The task: among 11 crystals of space group P2_1/c, find a crystal with a band gap of 0.8 eV, within 0.1 eV. GPAW 26.7.0 with LDA calculates one candidate after another. The crystal structures come from an earlier relaxation with PBEsol. We start from the mean atomic mass of each candidate, which the table gives:

| candidate | mean atomic mass (u) |
|---|---|
| PbPTe3 | 124.2 |
| PdPtSe2S2 | 87.3 |
| GeSnO4 | 42.6 |
| ZnGeN2 | 41.5 |
| FeSbS | 69.9 |
| PbPS3 | 66.9 |
| IrBi2 | 203.4 |
| TiO2 | 26.6 |
| Ca2TaBiO6 | 56.6 |
| WSe3 | 105.2 |
| SrMgO4 | 29.3 |

Among crystals of space group P2_1/c, a higher mean atomic mass mostly goes with a smaller band gap, as earlier results show. The search uses this to choose its candidates. The first candidate, Ca2TaBiO6, gives 0.0 eV. A lower mean atomic mass should raise the value, so we try SrMgO4 (29.3 u) and find 2.6 eV. Joining the last two results by a straight line, we expect the target at a mean atomic mass of about 48.2 u. GeSnO4, at 42.6 u, lies nearest and gives 0.8 eV. So the search ends here, with the crystal it looks for.